Out of 11 crystals that contain magnesium, which one has a band gap of 7.37 eV within 0.10 eV? Candidates are calculated one at a time with PBE in Elk to answer this. Before these calculations, all structures had been relaxed with PBEsol.

The table below gives the mean atomic mass of each candidate, which is already available.

| candidate | mean atomic mass (u) |
|---|---|
| MgCdTe2 (P3m1) | 98 |
| MgO (P4_2/mnm) | 20 |
| CeMg (CsCl type) | 82 |
| MgCdSe2 (R-3m) | 74 |
| NaMgHBr2 (Pmmm) | 42 |
| KMgF3 (cubic perovskite) | 24 |
| MgTe2 (R-3m) | 93 |
| Mg3Sb2 (P-3m1) | 63 |
| MgTe (wurtzite) | 76 |
| MgPd (CsCl type) | 65 |
| MgAu (CsCl type) | 111 |

Among crystals that contain magnesium, earlier results indicate that a higher mean atomic mass usually goes with a smaller band gap. That trend is used to guide the search.

The first candidate is MgCdSe2, and its band gap comes out at 0.63 eV.

That is too low, so the next candidate should have a mean atomic mass that is lower: KMgF3, with 24 u. It gives 7.32 eV.

This crystal fits the requirement, so no further candidates need to be checked.